The question is at which strain along [001] under uniaxial stress the volume per atom of Cu2HgSnSe4 (I-42m) reaches 24.90 Å³, within 0.01 Å³. I answered it with calculations using r2SCAN in VASP 6.6.1. Runs were only possible at 0, +1.5, +3 and +4.5 %, so the answer is limited to those points.

First try: 0 %, which gives 24.71 Å³.
The value so far is too low. Since stretching a crystal usually gives it more volume, the next setting to try is +1.5 %, which gave 24.79 Å³.
The last two results, joined by a straight line, hit the target at roughly +3.6 %. So next is +3 %, giving 24.87 Å³.
Since the change was in the right direction but too small, +4.5 % comes next, with 24.94 Å³.
Since +3 % and +4.5 % are adjacent settings and their results straddle 24.90 Å³ without either landing within tolerance, there is nothing more to try. The nearest is +3 %, giving 24.87 Å³. Drawing a straight line between the two gives about +3.6 %.